# Selecting a crystal by band gap from among crystals of space group Pnma

The aim is to find, among 16 crystals of space group Pnma, one with a band gap of 6.290 eV within 0.100 eV. Candidates are calculated one by one using rVV10 in the unnamed code. Each candidate's mean nearest-neighbour distance has already been calculated. The values are summarised in the table below.

```
candidate  mean nearest-neighbour distance (Å)
BiSBr                                     2.81
Bi2Se3                                    2.84
BiBrO                                     2.51
WS2                                       2.44
MoO3                                      1.78
WSe2                                      2.59
Sn2S3                                     2.61
MoSeS                                     2.48
CO2                                       1.17
Sb2Se3                                    2.72
WTe2                                      2.79
SnSO4                                     1.65
BiSeBr                                    2.91
H9C14I                                    1.18
HgO                                       2.08
CS2                                       1.56
```

Earlier results for crystals of space group Pnma show that those with a larger mean nearest-neighbour distance mostly have a smaller band gap, and this guides the choice of the next candidate. The first candidate is Sn2S3, with a calculated band gap of 0.500 eV. Since the value is too low, CO2 is tried next because of its smaller mean nearest-neighbour distance of 1.17 Å. Its result is 6.286 eV. With this result inside the tolerance, the crystal sought has been found.